Which of 13 crystals of space group I-4m2 has a minimum optical phonon frequency of 59.4 cm⁻¹, within 6.0 cm⁻¹? The minimum optical phonon frequency is calculated with PBE in Quantum ESPRESSO 7.5, one candidate at a time.

The table below gives the bulk modulus of every candidate, taken from earlier calculations.

```
candidate   bulk modulus (GPa)
Si5Sn                       76
AlIn2As2P                   59
Ga3BiP2                     57
Si4GeC5                    205
Ga3BiAs2                    50
Al2GaSbAs2                  58
AlGa2As2P                   68
Cd5Te2S3                    46
GaIn2Sb3                    39
Al2GaAs2P                   70
GaIn2As2P                   53
B3PN2                      262
ScTaO4                     168
```

Among crystals of space group I-4m2, earlier results show a common trend: the higher the bulk modulus, the higher the minimum optical phonon frequency, in most cases. This trend directs the search.

We start with Cd5Te2S3, which gives 27.7 cm⁻¹. Since the value falls short of the target, we turn to a crystal with a higher bulk modulus, Al2GaAs2P (70 GPa). Its result is 82.2 cm⁻¹. The last two points, taken on a straight line, give about 60 GPa as the bulk modulus for the target. The nearest remaining crystal is AlIn2As2P, at 59 GPa, and it yields 58.8 cm⁻¹. The search ends here after three runs: this crystal meets the target.